The aim here is to find the biaxial strain in the (001) plane at which AlAs (zinc blende) has a band gap of 1.677 eV, to within 0.010 eV. The runs were done with G0W0@LDA in ABINIT. Be aware that the structures were not relaxed with the same method. The relaxation was done earlier with r2SCAN. Calculations are available only at the following settings: -3, -2, -1 and 0 %.

The first run, at 0 %, gives 1.901 eV.

The first run sat at one end of the available settings and its value came out too high. That leaves only the settings on one side, so the next run uses -1 %, which gives 1.838 eV.

From the last two runs, a linear estimate places the target at about -3.6 %. At -3 %, the closest available setting, the result is 1.674 eV.

That is close enough to the target of 1.677 eV, and the search ends.